Calculations with HSE06@PBE in GPAW were run on 9 crystals that contain iridium, one at a time, to find one whose minimum direct gap reached 7.114 eV within 0.060 eV. Geometry: relaxed with PBEsol prior to the calculations recorded here.

The mean atomic mass of each candidate was already known:

```
candidate    structure  mean atomic mass (u)
IrP2            P2_1/c                 84.72
IrAs2           P2_1/c                114.02
Cs2LiIrC6N6      Fm-3m                 38.82
Ir2Pb2O7         Fd-3m                 82.80
MgZnIr4O8        F-43m                 70.47
IrF3              R-3c                 62.30
Zr2AuIrSn2         R3m                134.84
Ir2SbAsS2         P2_1                107.54
MgIr2O4         spinel                 67.53
```

Earlier results for crystals that contain iridium showed that those with a higher mean atomic mass mostly had a smaller minimum direct gap. This guided the choice of candidates. Started with Ir2SbAsS2, which gave 2.368 eV. Below target, so the search went to IrF3, whose mean atomic mass of 62.30 u is lower. Result: 3.103 eV. Since the value was too low, the next candidate needed a lower mean atomic mass. Cs2LiIrC6N6, at 38.82 u, was run and gave 7.075 eV. That matched the target of 7.114 eV within the tolerance, and the search among crystals stopped here.